Calculations with r2SCAN in VASP 6.6.1 were used to find the biaxial strain in the (001) plane giving Zn2Cd2TeSe3 (Cm) a band gap of 0.60 eV, within 0.01 eV. Only the settings -4.5, -3, -1.5 and 0 % were available for the runs.

The first run, at 0 %, gave 0.83 eV. After the first run at an extreme setting gave a value that was too high, the search was limited to settings on one side. The result for -1.5 % was 0.78 eV. This moved toward the target without reaching it, so the search went further, to -3 %, which gave 0.71 eV. A linear estimate from the last two runs put the target at about -5.4 %. The run was made at -4.5 %, the nearest available, and gave 0.60 eV. That met the target of 0.60 eV within the tolerance, so the search stopped.